At what thickness of a film with (11-20) faces does the ionisation energy of AlGaSbAs (R3m) reach 5.24 eV, to within 0.01 eV? We answer this with HSE06 calculations in VASP. Structural relaxation was carried out earlier with PBEsol and not repeated for these calculations. Calculations are available only at 6.3, 8.4, 10.5 and 12.6 Å, so the answer has to be one of these settings.

The search opens with a run at 8.4 Å, which gives 5.29 eV. We are above the target, but one result is not enough to fix the direction. A run at 12.6 Å gives 5.22 eV. The target lies between the results at 8.4 Å and 12.6 Å, so the next run is at 10.5 Å, between the two. It gives 5.24 eV. This lies within the tolerance, so 5.24 eV counts as reached after three runs in total.